This workflow searches 9 films that contain titanium for a maximum atomic spin moment of 1.0 μB, accepting results within 0.1 μB. Each candidate is calculated in turn with PBEsol in GPAW 26.7.0. The crystal structures were relaxed beforehand with PBE.

The density of states near the Fermi level of each candidate is known from earlier calculations and is listed below.

| candidate | crystal structure | film | DOS within 0.2 eV of the Fermi level (states/eV per atom) |
|---|---|---|---|
| Ti3Nb3Se2O10(100) | – | 10 Å, Se at the surface | 0.539 |
| Ti2FeS4(001) | C2/m | 10.5 Å | 0.789 |
| Ti3Nb3S2O10(100) | – | 10 Å, S at the surface | 0.521 |
| Hf2TiVSi4(100) | – | 7 Å, V at the surface | 0.657 |
| Ti3CuSi2(100) | – | 10 Å, Cu at the surface | 0.859 |
| TiRuO4(100) | Cmmm | 6.5 Å | 0.611 |
| ZrTiCoSi2(100) | I-4m2 | 7.6 Å | 0.761 |
| Ti4PtSi3(001) | – | 10 Å, Pt at the surface | 0.985 |
| Ti2CuSi(010) | – | 7 Å, Cu at the surface | 1.123 |

The choice of candidate is guided by earlier results for films that contain titanium: in these, the density of states near the Fermi level and maximum atomic spin moment mostly move in opposite directions, so a higher density of states near the Fermi level points to a smaller maximum atomic spin moment.

First, Ti3CuSi2(100) is calculated, giving 0.3 μB. As the value falls short of the target, a crystal with a lower density of states near the Fermi level is chosen next. This is TiRuO4(100), at 0.611 states/eV per atom, and the result is 1.0 μB. This is the crystal the search was looking for, so it ends here.